**Finding the biaxial strain in the (001) plane that gives SiSn7 (Cm) a target volume per atom**

Using PBEsol as run in VASP, calculations are performed for SiSn7 (Cm) at several values of the biaxial strain in the (001) plane until its volume per atom lies within 0.06 Å³ of 32.43 Å³. Runs can be carried out only at -1.5, -0.75, 0, +0.75 and +1.5 %, so the answer has to be found among these settings.

The first calculation, at 0 %, gives 32.73 Å³. So far the value is too high. Since stretching a crystal usually gives it more volume, the next setting should lie on the side that corrects this, and -0.75 % was chosen. It gave 32.44 Å³. This is close enough to the target to end the search, which took two runs in total.